Task: among 12 germanium-doped crystals, find one with a maximum gap near the Fermi level of 1.668 eV to within 0.090 eV. Candidates are calculated one after another with r2SCAN+D3(BJ)-ATM in the unnamed code.

From earlier calculations we already know the distance to the site's neighbours for every candidate. Here they are:

```
candidate	crystal structure	defect	mean distance to neighbours (Å)
TiO2	I4_1/amd	Ge-doped, cell of 54 atoms	1.8937
Sr3SiO	Imma	Ge-doped, cell of 40 atoms	3.5611
ScZnInO4	R3m	Ge-doped, cell of 28 atoms	1.9887
GaInN2	Cm	Ge-doped, cell of 36 atoms	1.9138
CdSnO3	Pnma	Ge-doped, cell of 40 atoms	1.9388
BiAs2S4	P1	Ge-doped, cell of 28 atoms	2.4676
Sc3InN4	P4/mmm	Ge-doped, cell of 32 atoms	2.1410
CdCN2	R-3m	Ge-doped, cell of 64 atoms	1.6711
Ga3AlAs4	P-4m2	Ge-doped, +1% biaxial strain in the (001) plane, cell of 32 atoms	2.5137
Sc4C3	I-43d	Ge-doped, cell of 28 atoms	2.4977
SrB2C2	I4/mcm	Ge-doped, cell of 40 atoms	1.8174
In2Si2O7	Fd-3m	Ge-doped, cell of 44 atoms	1.8787
```

Among germanium-doped crystals, a larger distance to the site's neighbours mostly goes with a smaller maximum gap near the Fermi level in earlier results. We use that to guide the choice.

Run 1 is Ge-doped Ga3AlAs4, and the maximum gap near the Fermi level comes out as 0.763 eV.

Too low, so we chose Ge-doped CdSnO3, with a smaller distance to the site's neighbours of 1.9388 Å. It gives 1.633 eV.

Ge-doped CdSnO3 meets the target with 1.633 eV, after two runs.